What we want is the biaxial strain in the (0001) plane at which Sr2NCl (R-3m) has an in-plane stress of -1.2 GPa, give or take 0.2 GPa. To find it, we run PBEsol calculations in VASP. The runs available to us cover -2, -1, +1 and +2 %, and nothing in between.

We start at +1 % and get 1.1 GPa. With the value too high, and given that more stretching needs more tensile stress, the next setting to try is -2 %. It gives -2.4 GPa. Put a straight line through the last two results and it crosses the target around -1.0 %. The closest setting on offer is -1 %, which gives -1.2 GPa. That is within the tolerance, so we stop.

Here are all the runs from above, listed in the order they were done.

```
strain (%),in-plane stress (GPa)
1,1.1
-2,-2.4
-1,-1.2
```